This search determined the biaxial strain in the (001) plane at which the volume per atom of HfTi3O8 (Cm) equalled 12.63 Å³ within 0.02 Å³, using PET-OMat-S in UPET. The available settings were limited to -2, -1, 0, +1 and +2 %, and no runs were made at other values.

The run at 0 % came first and gave 12.35 Å³.

It was known that stretching a crystal usually gives it more volume. As the value was too low, +2 % was chosen next, and it gave 12.62 Å³. With 12.62 Å³ at +2 %, the target of 12.63 Å³ was met after two runs.